## Screening films that contain gallium for a chosen ionisation energy

Among 14 films that contain gallium, one with an ionisation energy of 7.349 eV, within 0.100 eV, is sought. Candidates are calculated one at a time with r2SCAN in the unnamed plane-wave code.

Known values of mean nearest-neighbour distance from earlier calculations:

| candidate | crystal structure | film | mean nearest-neighbour distance (Å) |
|---|---|---|---|
| Ga5Sb3As2(100) | Imm2 | 8.4 Å | 2.5194 |
| Ga3Sb2P(010) | Imm2 | 6.2 Å | 2.4747 |
| GaAlN2(11-20) | P3m1 | 6.3 Å | 1.8370 |
| Al6GaIn2N9(11-20) | – | 10 Å, Ga at the surface | 1.8921 |
| Zn2GaNO2(100) | Cmc2_1 | 9.6 Å | 1.9087 |
| AlGaO3(100) | C2/m | 17.9 Å | 1.8017 |
| GaBiTeO6(11-20) | P312 | 10.4 Å | 1.9356 |
| GaP(110) | zinc blende | 5.8 Å | 2.3349 |
| Sr2GaSbO6(100) | I4/m | 8.3 Å | 2.0160 |
| GaN(110) | zinc blende | 11.1 Å | 1.9107 |
| GaInSbN(11-20) | R3m | 3.9 Å | 2.0924 |
| AlGaSbP(11-20) | R3m | 4.2 Å | 2.3755 |
| Ga6Sb2AsP3(100) | C2 | 12.3 Å | 2.4108 |
| AlGaIn3Sb5(11-20) | R3m | 9.0 Å | 2.7368 |

In earlier results for films that contain gallium, mean nearest-neighbour distance and ionisation energy mostly move in opposite directions, a larger mean nearest-neighbour distance coming with lower values of ionisation energy. The next candidate is chosen accordingly. First comes AlGaIn3Sb5(11-20), which gives 4.856 eV. That is too low, so a crystal with a smaller mean nearest-neighbour distance comes next: AlGaO3(100), with 1.8017 Å. It gives 7.358 eV. The search therefore ends here with the crystal sought.